The goal was to identify which of 10 films with (11-20) faces has a surface energy of 0.384 J/m² to within 0.030 J/m². For this purpose, the surface energy was calculated with PET-OMat-S in UPET 0.3.1, one candidate after another.

The following table gives, for each candidate, the mean nearest-neighbour distance known from earlier calculations.

| candidate | crystal structure | film | mean nearest-neighbour distance (Å) |
|---|---|---|---|
| Cd2HgSeS2(11-20) | P3m1 | 8.5 Å | 2.53 |
| PtBi(11-20) | NiAs type | 6.5 Å | 2.80 |
| GePb2C(11-20) | R3m | 4.0 Å | 2.34 |
| CdHgTeS(11-20) | R3m | 8.9 Å | 2.61 |
| Al2BAs3(11-20) | P3m1 | 5.8 Å | 2.22 |
| In4AsP2N(11-20) | R3m | 8.1 Å | 2.42 |
| NbN(11-20) | WC type | 14.8 Å | 2.19 |
| ScTlS2(11-20) | P6_3/mmc | 3.7 Å | 2.63 |
| Si3Ge4C(11-20) | P3m1 | 5.6 Å | 2.25 |
| Si3GeSnC3(11-20) | P3m1 | 8.5 Å | 1.96 |

Among films with (11-20) faces, earlier results indicate that a larger mean nearest-neighbour distance is mostly accompanied by a lower surface energy. This relation was used to select the next candidate.

1. The search started with Si3Ge4C(11-20), whose surface energy comes out as 0.534 J/m².
2. The value exceeds the target, and we therefore selected GePb2C(11-20), whose mean nearest-neighbour distance of 2.34 Å is larger. Its calculation gives 0.377 J/m².

The crystal thus meets the target of 0.384 J/m² within the tolerance and is the one the search was aimed at.